Reaching a set minimum optical phonon frequency in NbB2 (P6/mmm) by varying the strain along [0001] under uniaxial stress

Which strain along [0001] under uniaxial stress puts the minimum optical phonon frequency of NbB2 (P6/mmm) at 441.4 cm⁻¹, within 1.0 cm⁻¹? Calculations with PBEsol in the unnamed code settle it. Runs are only available at -2, 0, +1 and +2 %.

A first run at 0 % gives 435.2 cm⁻¹. That falls short, and the direction isn't clear from one run. At +2 % I get 419.8 cm⁻¹. That made it worse, so the next run is at -2 % on the other side, giving 441.6 cm⁻¹. This is within the tolerance, and the search is done.